**Search over pressure for a chosen lattice parameter a of Hf3TiO8 (P2/m)**

This section looks for the pressure that gives Hf3TiO8 (P2/m) a lattice parameter a of 4.749 Å, within 0.002 Å. All runs use PET-MAD-S 1.6 in UPET. Calculations are available only at 0, 1.5, 3 and 6 GPa.

A first calculation at 3 GPa yields 4.737 Å. A result that is too low calls for a change of setting. The change is chosen because pressure usually shortens the lattice parameters. 1.5 GPa is taken next. It yields 4.749 Å. The result matches the target of 4.749 Å within the tolerance. No further run is needed.